Which of 13 films that contain gallium has an ionisation energy of 7.07 eV, within 0.05 eV? The ionisation energy is calculated with r2SCAN in the unnamed plane-wave code, one candidate at a time.

Previous calculations provide the following band gap for the candidates.

| candidate | crystal structure | film | band gap (eV) |
|---|---|---|---|
| AlGa4As3P2(100) | I-4m2 | 5.9 Å | 0.6 |
| Ga2GeTe(110) | I-42d | 4.2 Å | 1.4 |
| Ga6Sb2AsP3(100) | C2 | 18.4 Å | 1.0 |
| ScGaCu2O4(11-20) | P-3m1 | 7.7 Å | 1.2 |
| AlGa2AsP2(11-20) | P3m1 | 7.9 Å | 1.5 |
| InGaZnO4(11-20) | R3m | 8.2 Å | 1.9 |
| Ga3As2P(100) | I-4m2 | 10.0 Å | 1.1 |
| Zn2GaNO2(100) | Cmc2_1 | 9.6 Å | 1.9 |
| AlGaInAs3(10-10) | – | 7 Å, As at the surface | 1.3 |
| AgGaS2(110) | I-42d | 14.0 Å | 2.0 |
| AlGaO3(11-20) | R-3 | 4.9 Å | 2.8 |
| Al2Ga3Sb4As(100) | Imm2 | 8.6 Å | 0.8 |
| ScAl3Ga2N6(010) | C2/m | 13.4 Å | 0.8 |

The search is guided by earlier results for films that contain gallium, in which a larger band gap mostly came with a higher ionisation energy. First, AlGaInAs3(10-10) is calculated. Result: 5.12 eV. This is too low, so the next candidate has a larger band gap: AgGaS2(110), with 2.0 eV. It gives 6.22 eV. The result falls short of the target. Next comes AlGaO3(11-20), whose band gap is larger at 2.8 eV. Result: 7.04 eV. With this result inside the tolerance, the crystal is identified and the search is complete after three runs.